# Matching a minimum direct gap specification within crystals that contain silicon

Question: which of 17 crystals that contain silicon has a minimum direct gap of 2.98 eV, within 0.20 eV? The minimum direct gap is calculated for one candidate at a time with revTPSS in VASP 6.6.1. Prior to the calculations, each structure was relaxed with PBEsol.

Already available for all candidates is the mean atomic mass, shown below.

| candidate | structure | mean atomic mass (u) |
|---|---|---|
| SiGeN2O | P2_1 | 29 |
| RuSi | P2_13 | 65 |
| Si2As2O | Cmc2_1 | 44 |
| MgSiN2 | P3m1 | 20 |
| TiSi3O8 | P3m1 | 22 |
| LaAlSi2O7 | C2 | 30 |
| SiGeSn2O8 | C2 | 39 |
| NaSi2N3 | Cmc2_1 | 20 |
| Si3Ge | P-3m1 | 39 |
| Si2SnO6 | C2 | 30 |
| SiAs2O7 | P6_3/m | 29 |
| HfSi2SnO8 | P3m1 | 40 |
| TiSi2SnO8 | Immm | 29 |
| TiSiO4 | Ima2 | 23 |
| HfSi3O8 | C2/m | 33 |
| Si3SnO8 | C2 | 28 |
| SiO2 | P3_221 | 20 |

Within crystals that contain silicon, the mean atomic mass and the minimum direct gap have tended to move in opposite directions: those with a higher mean atomic mass mostly have a smaller minimum direct gap. This informs the choice. The first candidate is SiO2, and its minimum direct gap comes out as 6.33 eV. The value is above target. A higher mean atomic mass should help, so Si2As2O (mean atomic mass 44 u) was run next and gives 1.32 eV. That is too low, so a crystal with a lower mean atomic mass is next: HfSi3O8, with a mean atomic mass of 33 u. It gives 3.58 eV. Next, SiGeSn2O8, picked for its higher mean atomic mass of 39 u because the last value was too high. It returns 2.90 eV. Target of 2.98 eV met. This crystal is the one the search was after.